The change in volume per atom of SnO2 (Pa-3) as a function of pressure

We searched for the pressure that brings the change in volume per atom of SnO2 (Pa-3) to -2.79 % within 0.10 %, calculating each setting with PBE in GPAW. Calculations are available only at 2, 4, 6 and 8 GPa, so the answer is limited to these settings.

The search began at 2 GPa, where the value is -1.00 %. With the first run at an extreme setting giving too high a value, there was only one way to go, and 6 GPa was run next, giving -2.83 %. This is within the tolerance, which ends the search after two runs.